The question is at which pressure the density of Sr2RhO4 (I4/mmm) reaches 6.031 g/cm³, within 0.020 g/cm³. I approached it with PBE calculations in VASP 6.6.1. Runs are possible at 0, 3, 6 and 9 GPa and at no other settings.

At 0 GPa, the calculation gives 5.781 g/cm³. At this point the result is too low. It is known that pressure raises the density, so the search moves to 3 GPa. This gives 5.915 g/cm³.

Drawing a straight line through the two most recent points puts the target near 5.6 GPa, so the next run is at 6 GPa, the closest setting available, and it yields 6.038 g/cm³. With the result inside the tolerance, the search stops at this point.